The task is to identify which of 16 crystals of space group P3m1 reaches an effective hole mass of 1.35 mₑ within 0.06 mₑ. Calculations with r2SCAN in VASP 6.6.1 treat one candidate at a time.

Earlier calculations provide the band gap for all candidates. These values are collected below.

```
candidate   band gap (eV)
Mg5Hg3SeS7            0.9
YAlO3                 3.5
Al5GaAs6              1.7
Pb2SbBr               0.5
Mg4SiGeO8             4.7
Zn2BeS3               3.4
ScAgS2                1.8
ZnPb3Se2S2            1.3
HfSi3O8               5.1
AlGeP                 1.0
Mg3ZnO4               2.7
Cs3SbAsI9             1.6
Al2In3BN6             1.0
ZnSnPbSe3             0.8
Cd5HgSe2S4            0.8
ScAlB2N4              2.3
```

Within crystals of space group P3m1, earlier results link a larger band gap to a larger effective hole mass in most cases. The candidates are chosen accordingly.

Starting with Al5GaAs6, the effective hole mass is found to be 0.25 mₑ. This result is too low, so the next candidate has a larger band gap: YAlO3, with 3.5 eV. It gives 1.33 mₑ. With this result the search for a crystal matching 1.35 mₑ is complete.